# Identifying a crystal with a target elastic constant C33 among crystals that contain titanium

We sought, among 8 crystals that contain titanium, a crystal with an elastic constant C33 of 379 GPa to within 10 GPa. Candidates were calculated one after another with LDA using Quantum ESPRESSO. For each candidate, the formation energy is already available from earlier calculations and is given in the table below.

<table>
<tr><th>candidate</th><th>structure</th><th>formation energy (eV/atom)</th></tr>
<tr><td>TiSi4C5</td><td>R3m</td><td>−0.194</td></tr>
<tr><td>TiSiC2</td><td>P3m1</td><td>−0.109</td></tr>
<tr><td>HfTi2C3</td><td>I4/mmm</td><td>−0.909</td></tr>
<tr><td>TiAlN2</td><td>P4/mmm</td><td>−1.737</td></tr>
<tr><td>HfTiN2</td><td>P-6m2</td><td>−2.083</td></tr>
<tr><td>Ti2VC3</td><td>I4/mmm</td><td>−0.798</td></tr>
<tr><td>Ti2PtW</td><td>P4/mmm</td><td>−0.577</td></tr>
<tr><td>Hf2TiC3</td><td>P-3m1</td><td>−0.958</td></tr>
</table>

The choice of candidates was guided by earlier results for crystals that contain titanium, in which a higher formation energy mostly goes with a lower elastic constant C33.

The search started with TiAlN2, whose elastic constant C33 comes out as 493 GPa. With the value above the target, the search moved to Hf2TiC3, a crystal with a higher formation energy (−0.958 eV/atom), which gives 498 GPa. Contrary to the rule of thumb, the result for Hf2TiC3 moved away from the target, indicating that the formation energy is not the only factor. To lower the result, we selected a crystal with a higher formation energy: TiSi4C5, at −0.194 eV/atom. Its calculation yields 490 GPa. Since the result is too high, TiSiC2, whose formation energy is higher at −0.109 eV/atom, was calculated next, giving 380 GPa. This crystal thus satisfies the target of 379 GPa within the tolerance and is the one sought.